### Matching a specified formation energy among crystals of space group P3m1 that contain antimony

The question is which of 8 crystals of space group P3m1 that contain antimony has a formation energy equal to -0.1193 eV/atom to within 0.0070 eV/atom. Candidates are calculated one after another with optB86b-vdW, using VASP.

Each candidate is listed with its mean atomic mass, which does not need to be calculated.

| candidate | mean atomic mass (u) |
|---|---|
| AlGaSbP | 62.4 |
| AlGa3Sb4 | 90.4 |
| Ga6SbAs3P2 | 68.9 |
| AlInSbP | 73.6 |
| Al6SbAs3P2 | 47.5 |
| GaIn2Sb2P | 95.6 |
| In6SbAs3P2 | 91.4 |
| AlBSbP | 47.6 |

Earlier results for crystals of space group P3m1 that contain antimony show that those with a higher mean atomic mass mostly have a higher formation energy. This guides the choice of candidates.

For AlInSbP, the first crystal calculated, the formation energy comes out as -0.1374 eV/atom. Below target. Selecting a higher mean atomic mass: AlGa3Sb4, mean atomic mass 90.4 u, result -0.1151 eV/atom. This crystal meets the criterion, which concludes the search.